Which of the films with (100) faces that contain oxygen has the wanted electron affinity

Among 11 films with (100) faces that contain oxygen, I searched for an electron affinity of 3.2 eV within 0.1 eV, running PBEsol in GPAW with local orbitals for one candidate at a time.

Known band gaps from earlier calculations, per candidate:

```
candidate	crystal structure	film	band gap (eV)
MgTa2O6(100)	P4_2/mnm	7.1 Å	3.042
ZnO(100)	P4_2/mnm	8.3 Å	1.111
Mg3ZnSnO5(100)	–	9 Å, Sn at the surface	0.690
ZrTiO4(100)	Pmn2_1	5.8 Å	3.997
HfO2(100)	P4_2/nmc	3.6 Å	3.776
ZrGeO4(100)	C2/m	5.6 Å	3.314
TiSiO4(100)	Cmmm	15.6 Å	0.795
SiO2(100)	Pna2_1	10.2 Å	2.514
TiO2(100)	I4_1/amd	5.7 Å	2.058
ZrHfO4(100)	I-4m2	6.0 Å	3.420
Zn2GeSn2O8(100)	C2/m	15.6 Å	1.762
```

Previous results for films with (100) faces that contain oxygen say that a larger band gap mostly means a smaller electron affinity, at least within this group. The search relies on that.

The calculated electron affinity of ZnO(100), the first candidate, is 4.6 eV.

Since the value is too high, a larger band gap is needed. SiO2(100), with 2.514 eV, gives 4.1 eV.

That is above target. Next is ZrHfO4(100), with a larger band gap of 3.420 eV. Result: 3.2 eV.

This crystal meets the target within the tolerance. Total: three runs.